### Screening crystals of space group C2/m for a chosen minimum direct gap

The task is to find, among 8 crystals of space group C2/m, a crystal with a minimum direct gap of 1.20 eV, give or take 0.07 eV. We compute the candidates one by one with rVV10 in Quantum ESPRESSO. The relaxed structures come from r2SCAN+D3(BJ). The table lists the known mean atomic mass of every candidate.

| candidate | mean atomic mass (u) |
|---|---|
| NbS2Cl2 | 45.59 |
| InSe | 96.90 |
| YCl3 | 48.81 |
| GaSe | 74.35 |
| AlSe | 52.98 |
| MoSeS | 68.99 |
| Zr2Sn3Se10 | 88.55 |
| AlB3N4 | 14.43 |

Among crystals of space group C2/m, mean atomic mass and minimum direct gap mostly move in opposite directions: a higher mean atomic mass tends to mean a smaller minimum direct gap. This guides our choice.

First candidate: YCl3, with 4.52 eV.

The value is above the target. We move to a higher mean atomic mass and try InSe (96.90 u), which gives 1.15 eV.

The result meets the target of 1.20 eV, so this is our crystal.